Using VASP with r2SCAN, minimum direct gap is calculated candidate by candidate to find which of 13 films with (100) faces reaches 2.53 eV within 0.10 eV.

Earlier calculations give the mean nearest-neighbour distance of each candidate, as listed below.

| candidate | crystal structure | film | mean nearest-neighbour distance (Å) |
|---|---|---|---|
| Sr4MgZnN4(100) | Cmmm | 10.8 Å | 2.1647 |
| CaLaAlO4(100) | I4mm | 5.6 Å | 2.0119 |
| Pb2SeS(100) | P4/nmm | 4.3 Å | 2.7721 |
| GaAlAs2(100) | Pmn2_1 | 6.0 Å | 2.4389 |
| ZrBN2Cl(100) | I-4m2 | 3.9 Å | 1.6463 |
| AlIn2As3(100) | I-4m2 | 8.4 Å | 2.5369 |
| TlS(100) | I4/mcm | 3.8 Å | 2.7286 |
| Tl2CdGeTe4(100) | I-42m | 12.5 Å | 2.8643 |
| GaB2N3(100) | Imm2 | 5.4 Å | 1.5573 |
| NaNO2(100) | Imm2 | 5.3 Å | 1.5427 |
| CdBiS2Br(100) | C2/m | 6.6 Å | 2.5782 |
| Al2InSb3(100) | Imm2 | 4.4 Å | 2.6535 |
| TiO2(100) | rutile | 6.9 Å | 1.8749 |

The choice of candidates relies on a trend from earlier results for films with (100) faces: a larger mean nearest-neighbour distance mostly goes with a smaller minimum direct gap.

1. First in line is Tl2CdGeTe4(100), with a minimum direct gap of 1.09 eV.
2. A smaller mean nearest-neighbour distance is needed, and Sr4MgZnN4(100) (2.1647 Å) is calculated next, returning 0.52 eV.
3. The result for Sr4MgZnN4(100) moved away from the target, against the rule of thumb, so mean nearest-neighbour distance is not the only factor. The search continues. Since the value is too low, GaB2N3(100) is tried next, having a smaller mean nearest-neighbour distance of 1.5573 Å. It yields 3.04 eV.
4. From a straight line through the two latest points, the target lies near a mean nearest-neighbour distance of 1.6802 Å. We calculate ZrBN2Cl(100), at 1.6463 Å, and obtain 3.27 eV.
5. With ZrBN2Cl(100), the rule of thumb based on mean nearest-neighbour distance fails, and the result moves away from the target. The search continues. A larger mean nearest-neighbour distance is needed, and CaLaAlO4(100) (2.0119 Å) is calculated next, returning 2.46 eV.

This identifies the crystal sought, which concludes the search.